## Finding the share of La replaced by Y that gives La (fcc) a chosen linear thermal expansion coefficient at 300 K

This section looks for the share of La replaced by Y that gives La (fcc) a linear thermal expansion coefficient at 300 K of 6.76 ×10⁻⁶/K, allowing a tolerance of 0.40 ×10⁻⁶/K. The calculations were carried out with PBEsol in Quantum ESPRESSO 7.5. It should be said that runs could only be carried out at 0, 25, 50, 75 and 100 %, and no intermediate settings were considered.

I started at 50 %, which gives 8.89 ×10⁻⁶/K.

As the value is too high and the right direction is not yet known, the next run was at 25 %. It gives 7.03 ×10⁻⁶/K. The result is within the tolerance of the target, so the search finished after two runs.